**Finding a crystal with a given effective hole mass among crystals of 5 elements**

The task is to find which of 9 crystals of 5 elements has an effective hole mass of 1.079 mₑ, give or take 0.070 mₑ. Each candidate is calculated in turn with PBE+D3, using SIESTA.

Previous calculations have established the band gap of every candidate. These values are collected in the following table.

```
candidate     structure  band gap (eV)
Cs2CdSnBr5Cl       Amm2          0.656
Mg2Zn4CdSnO8         P1          1.099
Al2GaInSiO8          Cm          2.279
MgZn2CdSi2O8       C2/m          2.150
CuH4C5SN3          P2_1          1.256
Cs2SnPbBr5Cl       Amm2          0.918
Cs2BaSnBr5Cl       Amm2          1.886
ZnBeGe2As2P2         C2          0.661
KNaLi2I2Cl2         R3m          3.546
```

In earlier results for crystals of 5 elements, the band gap and the effective hole mass have mostly risen together, so that a larger band gap meant a larger effective hole mass. The search follows this trend.

1. For ZnBeGe2As2P2, tried first, the effective hole mass is 0.176 mₑ.
2. To bring the value up toward the target, we take Cs2BaSnBr5Cl, with a larger band gap of 1.886 eV. Its result is 0.306 mₑ.
3. This is too low, so the next candidate should have a larger band gap: Al2GaInSiO8, with 2.279 eV. It gives 2.705 mₑ.
4. A linear estimate from the two latest results suggests a band gap of roughly 2.013 eV. Among those not yet tried, MgZn2CdSi2O8 is nearest, with 2.150 eV. Its result is 1.127 mₑ.

With this, the target of 1.079 mₑ is met within the tolerance, and the search among the crystals is over.